Search among crystals of space group P6_3mc for a target mean nearest-neighbour distance

Among 11 crystals of space group P6_3mc, one with a mean nearest-neighbour distance of 2.610 Å within 0.020 Å is sought. PBE+D3(BJ) calculations in the unnamed code treat one candidate at a time. Each candidate with its known mean atomic mass:

| candidate | mean atomic mass (u) |
|---|---|
| AsH4F | 16.33 |
| GaInSe2 | 85.62 |
| WSeS | 98.29 |
| NbBiC2 | 81.48 |
| MoPBr | 68.94 |
| HfSeS | 96.51 |
| PbI2 | 153.67 |
| TaBiC2 | 103.49 |
| GaInS2 | 62.17 |
| MoPI | 84.61 |
| GaInTe2 | 109.94 |

In earlier results for crystals of space group P6_3mc, those whose mean atomic mass is higher mostly have a larger mean nearest-neighbour distance. The selection follows this rule, restricted to crystals of space group P6_3mc.

First candidate: MoPI, giving 2.548 Å. This is too low, so a crystal with a higher mean atomic mass is next: GaInSe2, with 85.62 u. It gives 2.570 Å. Too low: the search moves to a higher mean atomic mass, choosing HfSeS (96.51 u). The result is 2.600 Å. With this result the crystal meets the target of 2.610 Å, after three runs in all.